# Finding the biaxial strain in the (001) plane that sets the minimum optical phonon frequency of ZrTiO4 (I-4m2)

For ZrTiO4 (I-4m2), the minimum optical phonon frequency should be 210 cm⁻¹, within 1 cm⁻¹. Which biaxial strain in the (001) plane gives this? Rigid-ion Morse calculations in LAMMPS are used to find out. Runs are possible only at -3, -2, -1 and 0 %.

We begin at −1 % and get 218 cm⁻¹. Too high. One point cannot show the direction. We try −3 % and get 223 cm⁻¹. The value moved away from the target. We turn around and run at 0 %. It gives 210 cm⁻¹. That is close enough. The search took three runs.

Here are all the runs, in the order in which they were made.

| strain (%) | min. optical phonon at Γ (cm⁻¹) |
|---|---|
| −1 | 218 |
| −3 | 223 |
| 0 | 210 |